The target is a band gap of 1.01 eV ± 0.04 eV for WMoS4 (single layer). The biaxial strain in its plane is varied and each setting is evaluated with LDA (VWN) in FLEUR. The calculations used structures relaxed at the PBEsol level. Calculations are available only at the following settings: 0, +1, +2 and +4 %.

The search starts at +2 %, giving 1.45 eV. Too high. To determine the trend, a second run is made at +1 %, yielding 1.69 eV.

From a straight line through the last two runs, the target lies at about +3.8 %. The run at +4 %, the closest available setting, gives 1.01 eV. With this result inside the tolerance, the search concludes after three runs.